For PtGe3TeSe3 (P4/mmm), the strain along [110] under uniaxial stress is sought at which the transverse strain equals 0.314 % within a tolerance of 0.070 %. The calculations use PBEsol in Quantum ESPRESSO 7.5. At settings other than -2, -1, +1 and +2 %, no runs could be done.

Starting at -2 %, one obtains 0.711 %. The current result is too high, and a crystal that is stretched in one direction usually shrinks across it. This fixes the side on which the next setting is chosen. At +1 % the calculation gives -0.353 %.

A linear estimate from the last two results places the target near -0.9 %. The run is made at -1 %, the closest available setting, and yields 0.353 %. Since this value satisfies the tolerance, the search terminates after three runs.

The runs are summarized below in the order in which they were performed.

| strain (%) | transverse strain (%) |
|---|---|
| -2 | 0.711 |
| 1 | -0.353 |
| -1 | 0.353 |